The target is a mean nearest-neighbour distance of 2.120 Å for ScAlN2 (P-3m1), to within 0.002 Å. Runs with MACE-MPA-0 in MACE 0.3.16 at different values of the shear strain between [1-100] and [0001] are used to locate it. We were able to run the calculations at 0, +1.8, +3.6 and +5.4 %, and at no other settings.

The first run, at 0 %, gives 2.139 Å. Since the value from the first run is too high and that run already used the end of the range, every remaining candidate lies on one side. The next candidate, +3.6 %, gives 2.123 Å.

Going further in the same direction, to +5.4 %, gives 2.114 Å. No setting among those available is within the tolerance. The results for the neighbouring settings +3.6 % and +5.4 % enclose the target of 2.120 Å, and the nearer one is +3.6 % with 2.123 Å. If the result varies linearly between them, the target corresponds to about +4.2 %.